**The biaxial strain in the (110) plane at which FeNi3 (Cu3Au type) reaches a chosen mean nearest-neighbour distance**

The task is to find the biaxial strain in the (110) plane at which FeNi3 (Cu3Au type) has a mean nearest-neighbour distance of 2.4928 Å, to within 0.0030 Å. The mean nearest-neighbour distance is calculated with SevenNet-l3i5 in SevenNet. We are restricted to runs at 0, +0.8, +1.6 and +2.4 %.

The search begins with a run at 0 %, which gives 2.5017 Å. Next comes +0.8 %, which gives 2.4868 Å. It is chosen because the first run, made at the extreme setting, gave a value that was too high, so only settings on the opposite side are left to try. The search ends without a match. The results for 0 % and +0.8 %, which sit next to each other among the available settings, lie on either side of 2.4928 Å, and neither is within the tolerance. The best of them is +0.8 % with 2.4868 Å. A straight line between them meets the target near +0.48 %.